Screening crystals of space group Cm by effective hole mass

Which of the 8 crystals of space group Cm has an effective hole mass of 0.23 mₑ, give or take 0.02 mₑ? I checked one candidate at a time with PBE+D3(BJ) calculations in VASP. From calculations done before, the band gap of each candidate is as follows:

| candidate | band gap (eV) |
|---|---|
| CdSnO2 | 0.87 |
| MnZnAsCl | 0.43 |
| AlCuI3Br | 0.62 |
| Al3GaTeSe3 | 1.03 |
| ZrHfSeS3 | 0.59 |
| MgSnO2 | 2.39 |
| Bi4TeSe2S3 | 0.46 |
| W3MoS8 | 0.87 |

The guide here was a trend from earlier results for crystals of space group Cm, in which a larger band gap mostly comes with a larger effective hole mass. First up was MgSnO2, with a result of 0.98 mₑ. That is too high, so the next candidate needed a smaller band gap: AlCuI3Br, with 0.62 eV. It gave 0.88 mₑ. The value was above the target. Going to a smaller band gap meant MnZnAsCl, at 0.43 eV, which gave 0.23 mₑ. That matches the target of 0.23 mₑ, so the search among the crystals ended here after three runs.